## Setting the volume per atom of TiAl2 (Pmmn) by adjustment of the biaxial strain in the (001) plane

Calculations with VASP 6.6.1, using PBEsol, are employed to determine the biaxial strain in the (001) plane at which the volume per atom of TiAl2 (Pmmn) equals 16.549 Å³ to within 0.040 Å³. Calculations are, however, available only at -1.5, -0.75, 0, +0.75 and +1.5 %, so the answer must be drawn from these settings alone.

The calculation at 0 % returns 16.260 Å³.

+1.5 % is the setting taken next. The reasoning is straightforward: the value is at present too low, and stretching a crystal usually gives it more volume. At +1.5 % the calculation gives 16.621 Å³.

As the target is bracketed by 0 % and +1.5 %, the next point is taken at +0.75 %, within that interval, giving 16.438 Å³.

Although the target of 16.549 Å³ is bracketed by the results for +0.75 % and +1.5 %, two neighbouring settings, it is not matched within the tolerance by either. The best available is +1.5 %, at 16.621 Å³. A linear estimate places the target at about +1.20 %.